Among 11 crystals of space group Pmm2, a crystal with an effective hole mass of 0.52 mₑ, within 0.05 mₑ, was sought. Candidates were calculated one after another with PBE in VASP 6.6.1. For each candidate, the minimum direct gap from earlier calculations is collected in the table below.

\begin{tabular}{lr}
\hline
candidate & minimum direct gap (eV) \\
\hline
Al7GaAs4P4 & 1.28 \\
Mg2Zn2Te3Se & 1.28 \\
ZrWO5 & 1.88 \\
MgZnSeS & 1.97 \\
Zn3CdTeSe3 & 0.70 \\
Al3Ga3As2P4 & 1.45 \\
Al3B3AsP5 & 0.65 \\
YTaPb2O6 & 2.56 \\
MgPbSeS & 0.46 \\
Ba2VGaO6 & 1.60 \\
Zr2PdPtSiGe & 0.92 \\
\hline
\end{tabular}

For crystals of space group Pmm2, a larger minimum direct gap had mostly coincided with a larger effective hole mass in earlier results, so candidates were selected with this in mind.

Starting with Ba2VGaO6, the effective hole mass was found to be 1.42 mₑ.

The value exceeded the target, and Zn3CdTeSe3, whose minimum direct gap of 0.70 eV was smaller, was calculated next. It gave 0.18 mₑ.

A straight line through the last two results placed the target at a minimum direct gap of about 0.95 eV. Of the remaining candidates, Zr2PdPtSiGe came nearest, with 0.92 eV, and gave 0.49 mₑ.

This crystal met the target within the tolerance, which concluded the search after three runs.